At which biaxial strain in the (001) plane does the mean nearest-neighbour distance of NbVO5 (Pnma) come to 1.795 Å, within 0.001 Å? Calculations with MACE-MPA-0+D3(BJ) in MACE answer this. The available settings are limited to 0, +1.2, +2.4 and +3.6 %, and no runs are possible between or beyond them.

The search begins at +3.6 %. The result is 1.799 Å. With the result too high, the choice of the next setting follows from the fact that stretching a crystal usually moves its atoms apart. Running +1.2 % gives 1.790 Å. From the last two runs, a linear estimate places the target near +2.5 %. The run at +2.4 %, the nearest available setting, gives 1.795 Å. That is within the accepted range of the target, so the search finishes here.